The minimum direct gap of crystals that contain lutetium: a search for a target value

Out of 9 crystals that contain lutetium, we look for a crystal whose minimum direct gap comes to 3.2 eV, allowing 0.1 eV. Its minimum direct gap is computed candidate by candidate with SCAN in VASP 6.6.1.

Earlier calculations give the volume per atom of each candidate, and these values are listed in the table below.

| candidate | volume per atom (Å³) |
|---|---|
| LuNbO4 (P2_1) | 11.603 |
| La2LuYO6 (P3m1) | 14.690 |
| CsLuCdS3 (Cmcm) | 27.795 |
| LuYAl2O6 (P-3m1) | 11.474 |
| LaLuAl2O6 (R32) | 10.377 |
| LuAl3O6 (R3) | 9.449 |
| LuYO3 (P3m1) | 13.043 |
| LaLuAl2O6 (P-3m1) | 12.281 |
| LuNbO4 (Cmmm) | 12.736 |

Earlier results for crystals that contain lutetium show that those with a larger volume per atom mostly have a smaller minimum direct gap. This trend guides the choice of which candidate to try next. Our first calculation is for LaLuAl2O6 (P-3m1), and it returns a minimum direct gap of 4.3 eV. That result is too high, so a crystal with a larger volume per atom comes next: LuYO3, whose volume per atom is 13.043 Å³. It gives 4.8 eV. The result for LuYO3 moved away from the target, against the rule of thumb, so the volume per atom is clearly not all that counts. The search continues nonetheless. Since the value lies above the target, we turn to a crystal with a larger volume per atom, namely La2LuYO6 with 14.690 Å³, and obtain 4.6 eV. Drawing a straight line through the two latest results, we expect the target near a volume per atom of 26.219 Å³. The closest remaining candidate is CsLuCdS3 (27.795 Å³), which yields 3.2 eV. Because this result meets the target of 3.2 eV within the tolerance, this crystal is the one the search was after.